**Setting the minimum direct gap of SrBiAsO6 (P312) by varying the biaxial strain in the (0001) plane**

For SrBiAsO6 (P312), we look for the biaxial strain in the (0001) plane that brings the minimum direct gap to 1.66 eV, within 0.03 eV. The runs are done with PBEsol in the unnamed plane-wave code. Runs can only be done at -2.4, -1.2, 0, +1.2 and +2.4 %. Nothing in between is available.

The search begins at -2.4 %, with a result of 2.18 eV. With the first run at an extreme setting giving too high a value, there was only one way to go, and 0 % was run next, giving 1.86 eV.

A straight line through the last two runs reaches the target at about +1.5 %. The nearest available setting is +1.2 %, which gives 1.68 eV. This meets the tolerance, which ends the search after three runs.

All runs from this section appear below in the order of calculation.

| strain (%) | minimum direct gap (eV) |
|---|---|
| -2.4 | 2.18 |
| 0 | 1.86 |
| 1.2 | 1.68 |